The task is to find, among 9 crystals of space group Cm, one whose effective electron mass is 0.27 mₑ, within 0.02 mₑ. I calculate candidates one by one with PBEsol in VASP 6.6.1. Earlier calculations give the minimum direct gap for each candidate, listed below.

```
candidate    minimum direct gap (eV)
Sc2GaN3                         1.80
Al2GaIn2Sb5                     0.34
Mg3HgO4                         0.60
Mg2MoSiO7                       2.61
AlGa3InN5                       1.42
Sc2GaIn2N5                      1.90
Y2ScAlGaN5                      1.36
Al7GaSb4As4                     0.43
Ga7As2P3N2                      0.43
```

Earlier results for crystals of space group Cm show that those with a larger minimum direct gap mostly have a larger effective electron mass, and I use that to guide the choice. I start with Mg2MoSiO7, which gives 3.96 mₑ. Since the result lies above the target, I pick Al2GaIn2Sb5, whose minimum direct gap is smaller at 0.34 eV. It gives 0.03 mₑ. Too low, so I move to a larger minimum direct gap. Al7GaSb4As4 has 0.43 eV and comes out at 0.12 mₑ. That is too low, so I take a crystal with a larger minimum direct gap next: Mg3HgO4, whose minimum direct gap is 0.60 eV. It gives 0.27 mₑ. It falls within the tolerance, so this crystal is the one, found after four runs.